I want the shear strain between [001] and [010] at which TiNbMo2 (C2/m) has a mean nearest-neighbour distance of 2.6887 Å, to within 0.0020 Å. To find it, I run r2SCAN calculations in the unnamed code. Only the following settings can be computed: 0, +1.5, +3 and +4.5 %.

Starting at 0 %, I get 2.7096 Å. Starting from the extreme setting gave a value that is too high, so I move inward to +1.5 %. The result is 2.6987 Å. A linear estimate from the last two runs puts the target at about +2.9 %. I use the nearest setting, +3 %, and obtain 2.6879 Å. This satisfies the tolerance, so no further run is needed.